The task is to find, among 10 crystals of two elements, a crystal whose transverse speed of sound is 2.265 km/s. A deviation of 0.070 km/s is allowed. The calculations use SevenNet-0 in SevenNet, one crystal after another. Earlier calculations give the mean nearest-neighbour distance of each candidate. They are listed below.

| candidate | structure | mean nearest-neighbour distance (Å) |
|---|---|---|
| Mg3Bi2 | P-3m1 | 3.0156 |
| InN | wurtzite | 2.1838 |
| SnO2 | I4_1/amd | 2.0873 |
| ZrN | rock salt | 2.3079 |
| NbN | wurtzite | 1.9711 |
| Pd2Si | antifluorite | 2.4871 |
| Co3Au | Cu3Au type | 2.6239 |
| Th2Al | I4/mcm | 3.0992 |
| HfO2 | Pca2_1 | 2.0835 |
| NbZn3 | Cu3Au type | 2.7912 |

Earlier results for crystals of two elements show that those with a larger mean nearest-neighbour distance mostly have a lower transverse speed of sound. We use this to choose the next candidate.

For HfO2, the first candidate, we get 3.124 km/s. Too high. We move to a larger mean nearest-neighbour distance and choose Pd2Si (2.4871 Å). This gives 2.270 km/s. With 2.270 km/s, Pd2Si meets the target. The search is over after two runs.